Search over pressure for a target volume per atom in SiGe (P3m1)

The question here is at which pressure the volume per atom of SiGe (P3m1) reaches 20.4 Å³, within 0.1 Å³. We answer it with calculations using Tersoff in LAMMPS 22 Jul 2025. Results can be looked up for the settings 0, 1, 2 and 4 GPa, but not for any intermediate setting.

Starting at 0 GPa, we obtain 21.3 Å³. The value so far is too high. Since pressure lowers the volume per atom, the next run moves to 2 GPa, which gives 20.8 Å³. A straight line through the last two runs reaches the target at about 3.6 GPa. The nearest setting available is 4 GPa, which gives 20.4 Å³. This is within the tolerance, so the search stops here.

The following table gathers the runs discussed above and keeps the order in which they were made.

\begin{tabular}{lr}
\hline
pressure (GPa) & volume per atom (Å³) \\
\hline
0 & 21.3 \\
2 & 20.8 \\
4 & 20.4 \\
\hline
\end{tabular}